# Which pressure yields the wanted minimum direct gap in WPb3O6 (Fm-3m)

The goal is the pressure at which WPb3O6 (Fm-3m) has a minimum direct gap of 0.764 eV, to within 0.020 eV. Each run uses LAK in VASP. All crystal structures had been relaxed with r2SCAN before these calculations. Calculations can be done for 0, 1.5, 3 and 6 GPa and for no other setting.

The first run, at 0 GPa, gives 0.932 eV. The result is too high, and the first run sat at the edge of the range. So only one direction is left. Running 1.5 GPa gives 0.848 eV. A straight line through the last two results points to 3.0 GPa. The nearest setting we can use is 3 GPa. It gives 0.766 eV. At 3 GPa we have 0.766 eV, close enough to 0.764 eV. The search ends after three runs.

Below is every run so far, listed in order of execution.

```
pressure (GPa)  minimum direct gap (eV)
0                                 0.932
1.5                               0.848
3                                 0.766
```